For Al2GaInN4 (Cm), the biaxial strain in the (001) plane is sought at which its minimum direct gap comes to 1.690 eV, within 0.004 eV, by means of PBEsol calculations performed with Quantum ESPRESSO. Calculations are available only at -2, -1, 0, +1 and +2 %, so the answer can be given only in terms of these settings.

The first run, at 0 %, gives 1.668 eV. This is too low, and a single run does not show in which direction the setting should move, so a second run is made at +1 %, giving 1.651 eV. From a straight line through the last two results, the target should be reached at about -1.3 %, and the run at the nearest available setting, -1 %, yields 1.682 eV. The direction was right but the step was too small, so the search moves on to -2 %, where the result is 1.692 eV. With this value inside the tolerance, the search is complete, having taken four runs in total. By interpolation between the runs, a value of exactly 1.690 eV corresponds to a setting of about -1.80 %.